Suppose we need the volume per atom of Zn3SeS2 (P3m1) to be 21.70 Å³, within 0.06 Å³. We find the biaxial strain in the (0001) plane that achieves this by calculating with MACE-MPA-0 in MACE at one setting after another. Only a fixed set of settings is available for the runs, namely 0, +1.2, +2.4 and +3.6 %.

We begin at 0 % and obtain 21.35 Å³. The result so far is too low. Since stretching a crystal usually gives it more volume, the next setting should lie on the side that corrects this, so we ran +2.4 %, which gave 22.09 Å³. Drawing a straight line through the last two results, we expect the target near +1.1 %. We take the closest setting we can, +1.2 %, and get 21.72 Å³. This meets the target within the tolerance, and the search stops here. All together, three runs were made.